To establish the strain along a shortest lattice vector under uniaxial stress that gives Sb2Te3 (single layer) a film height of 7.240 Å, within 0.004 Å, a series of PET-OMat-S calculations is run in UPET 0.3.1. Calculations are available only at -1.6, -0.8, 0, +0.8 and +1.6 %.

The first run, at -1.6 %, gives 7.260 Å.

A value that is too high at the very edge of the range leaves only one direction open. Accordingly, -0.8 % is tried next, with a result of 7.238 Å.

The run at -0.8 %, giving 7.238 Å, satisfies the target. The search is complete after two runs.